### Tuning the effective hole mass of Si3GeO8 (Cmmm) by biaxial strain in the (001) plane

The biaxial strain in the (001) plane required for Si3GeO8 (Cmmm) to have an effective hole mass of 1.239 mₑ, within a tolerance of 0.006 mₑ, is found through a series of PBEsol calculations in VASP 6.6.1. Runs can be carried out at -1.6, -0.8, 0, +0.8 and +1.6 %, and at no other setting.

The opening run is made at −1.6 % and gives 1.184 mₑ. The value from the first run, made at the end of the available range, is too low. The search accordingly moves to the settings that remain on one side, beginning with −0.8 %, which gives 1.210 mₑ.

By a linear estimate through the last two points, the target lies at about +0.09 %. The next run therefore uses 0 % and gives 1.240 mₑ. This value lies within the tolerance of the target, so the search stops here.